### Candidate selection for a required electron affinity among films with (110) faces

This memo sets out a search among 14 films with (110) faces for an electron affinity of 4.92 eV within 0.08 eV, calculating one candidate at a time with PBE in GPAW. Before these calculations, all structures had been relaxed using r2SCAN. Previous calculations provide the band gap for each candidate, as follows.

| candidate | crystal structure | film | band gap (eV) |
|---|---|---|---|
| Si3Sn(110) | C2/m | 11.6 Å, H-capped | 1.24 |
| SnSeS(110) | Imma | 10.6 Å | 0.62 |
| Al2SbP(110) | – | 9 Å, P at the surface | 0.77 |
| AlSb(110) | zinc blende | 13.1 Å | 0.75 |
| ZnSiP2(110) | I-42d | 3.8 Å | 1.51 |
| CdO(110) | zinc blende | 7.2 Å | 0.63 |
| NaNO2(110) | Imm2 | 12.1 Å | 2.46 |
| PbSe(110) | rock salt | 13.2 Å | 0.92 |
| InAs(110) | zinc blende | 8.6 Å | 0.94 |
| GaN(110) | zinc blende | 8.0 Å | 1.59 |
| GaP(110) | zinc blende | 5.8 Å | 0.50 |
| Cd2Sn3O8(110) | C2/m | 10.9 Å | 1.00 |
| BN(110) | zinc blende | 6.4 Å | 2.19 |
| K2SiF6(110) | Fm-3m | 11.4 Å | 6.86 |

In films with (110) faces, earlier calculations show the electron affinity tending to be smaller when the band gap is larger. Candidates are chosen with this in mind.

The first calculation, for PbSe(110), yields 3.48 eV. Next comes GaP(110), chosen for its smaller band gap of 0.50 eV because the last result was too low, and it yields 4.90 eV. This is the crystal sought, and the search ends after two runs.